# A target elastic constant C44 among crystals of space group I-4m2 that contain antimony

We seek a crystal with an elastic constant C44 of 34 GPa, within 1 GPa, among 8 crystals of space group I-4m2 that contain antimony. Each candidate is calculated in turn with PBE, using GPAW.

The table below lists the formation energy for each candidate. These values come from earlier calculations.

| candidate | formation energy (eV/atom) |
|---|---|
| Al2InSbAs2 | -0.2822 |
| AlIn2SbAs2 | -0.2402 |
| Al2GaSb2As | -0.2484 |
| Al3SbAs2 | -0.3545 |
| AlIn2Sb3 | -0.1324 |
| AlGa2SbAs2 | -0.3060 |
| Ga2InSb3 | -0.1460 |
| Al3Sb2P | -0.2646 |

In crystals of space group I-4m2 that contain antimony, the elastic constant C44 and the formation energy have mostly varied in opposite directions in earlier results. The search relies on this tendency when choosing candidates.

1. The calculation begins with Al3SbAs2 and yields 44 GPa.
2. The result is above the target. Moving to a higher formation energy leads to AlIn2SbAs2, whose formation energy is -0.2402 eV/atom. The calculation gives 32 GPa.
3. A linear estimate based on the two most recent results suggests a formation energy of about -0.2592 eV/atom. The nearest remaining crystal is Al3Sb2P, whose formation energy is -0.2646 eV/atom. It gives 41 GPa.
4. A straight line through the last two results puts the target at a formation energy of about -0.2456 eV/atom. Of the remaining candidates, Al2GaSb2As comes nearest, with -0.2484 eV/atom. It gives 40 GPa.

The search ends without a match. The results so far and the rule that guided the search put the formation energy of the wanted crystal between -0.2484 eV/atom and -0.2402 eV/atom. None of the untried candidates falls in that range. The closest result was that of AlIn2SbAs2, at 32 GPa.